**Adjusting pressure to reach a chosen band gap in Ge3N4 (I-43d)**

Aim of this series: the pressure giving Ge3N4 (I-43d) a band gap of 2.11 eV within 0.02 eV, found from runs with PBEsol in VASP 6.6.1. Only the settings 0, 2, 4 and 6 GPa were available for runs.

The first run, at 0 GPa, gave 1.89 eV.

The first run had used a setting at one end of the range, and its result was too low. Only settings on one side were left, so 2 GPa came next. It gave 2.00 eV.

The last two results, joined by a straight line, put the target near 4.0 GPa. The next run was at 4 GPa, the closest available, and gave 2.11 eV.

This result was close enough to the target of 2.11 eV, within the tolerance, and the search was finished.